# Finding the biaxial strain in the (001) plane that gives Ge6Te5S (P1) the wanted volume per atom

The goal is to find the biaxial strain in the (001) plane at which the volume per atom for Ge6Te5S (P1) comes to 25.51 Å³, within 0.02 Å³. I ran PBEsol calculations in GPAW at several settings. Keep in mind that runs are only possible at 0, +0.5, +1 and +1.5 %, so the answer has to be one of those settings.

First run: 0 %, giving 25.08 Å³.

The value so far is too low. Since stretching a crystal usually gives it more volume, the next setting to try is +0.5 %, which gave 25.21 Å³.

Drawing a straight line through the last two results puts the target at roughly +1.65 %. The closest available setting, +1.5 %, gives 25.52 Å³.

That sits within the tolerance of the target, so no further runs are needed. Total: three runs.